The aim is to find the biaxial strain in the (0001) plane at which HfSnSe3S (P3m1) has a strain normal to the plane of -0.941 %, to within 0.200 %. I use PBE+D3(BJ) in GPAW. Available settings: -3, -1.5, +1.5 and +3 %. Calculations at other settings are not possible.

At -1.5 %, the result is 0.825 %. My current result is too high, and a crystal that is stretched in a plane usually gets thinner across it. I therefore chose +1.5 % and obtained -0.876 %. The value is close enough to -0.941 %, so I end the search after two runs.